The question is which of 12 crystals of space group I-4m2 has an effective hole mass of 0.464 mₑ, within 0.090 mₑ. The effective hole mass is calculated with r2SCAN in GPAW, one candidate at a time. Before these calculations, the structures had been relaxed with a different method, PBEsol. Here are the minimum direct gaps of the candidates, taken from calculations done before:

| candidate | minimum direct gap (eV) |
|---|---|
| LuTaO4 | 3.415 |
| ZrGeO4 | 3.927 |
| AlGa2As2P | 1.842 |
| Ga2InP3 | 1.697 |
| Al2GaAsP2 | 2.072 |
| Al2Ga5InN8 | 2.282 |
| TiGeO4 | 3.096 |
| AlGa2N3 | 3.076 |
| AlGa2As3 | 1.424 |
| AlGa2P3 | 2.107 |
| BaLiGaP2 | 0.761 |
| HfTiO4 | 2.965 |

Among crystals of space group I-4m2, a larger minimum direct gap has mostly gone together with a larger effective hole mass in earlier results, and we can use that to pick candidates. The first candidate is AlGa2P3, and its effective hole mass comes out at 0.273 mₑ. Too low. A larger minimum direct gap should help, so Al2Ga5InN8 is next, with a minimum direct gap of 2.282 eV, and it gives 0.495 mₑ. So this crystal is the one, found after two runs.